### Progress on matching a set effective hole mass among crystals of space group P3m1

Which of 13 crystals of space group P3m1 has an effective hole mass of 0.18 mₑ, within 0.03 mₑ? To answer this, we calculated the effective hole mass of the candidates one at a time, with LDA in SIESTA. The structures used here were relaxed beforehand with PBEsol. Previous calculations provide the minimum direct gap for all candidates, which are summarised in the table that follows.

\begin{tabular}{lr}
\hline
candidate & minimum direct gap (eV) \\
\hline
GaInP2 & 0.573 \\
MgZnSe2 & 1.667 \\
AlGaIn4N6 & 0.324 \\
HfSi2C3 & 0.965 \\
Mg6TeSe4S & 1.520 \\
MgZn2CdO4 & 0.441 \\
MgZn2O3 & 1.352 \\
GaIn2P3 & 0.531 \\
Zn3Cd3SeS5 & 0.650 \\
AlBN2 & 5.368 \\
MgZn3Te2Se2 & 0.758 \\
Sn4TeSe4S3 & 0.599 \\
YAlN2 & 2.490 \\
\hline
\end{tabular}

Among crystals of space group P3m1, a larger minimum direct gap has generally gone together with a larger effective hole mass in earlier results, so the search was steered accordingly.

For Sn4TeSe4S3, the first candidate, the effective hole mass turned out to be 0.61 mₑ. This is too high, so we turned next to a crystal with a smaller minimum direct gap, namely AlGaIn4N6, whose minimum direct gap is 0.324 eV. It gave 0.18 mₑ. That matches the target of 0.18 mₑ, and the search was complete.